At which strain along [001] under uniaxial stress does the density of CaSe (rock salt) come to 3.842 g/cm³, within 0.004 g/cm³? Calculations with PBEsol in Quantum ESPRESSO 7.5 are used to answer this. Runs are possible at 0, +1, +2 and +3 % only, so the answer has to be one of these settings.

The first run, at 0 %, gives 3.925 g/cm³. The value so far is too high. Since stretching a crystal usually lowers its density, the next setting is +1 %, which gives 3.896 g/cm³. A straight line through the last two runs reaches the target at about +2.9 %. The nearest available setting is +3 %, which gives 3.841 g/cm³. This is within the tolerance, and the search ends after three runs.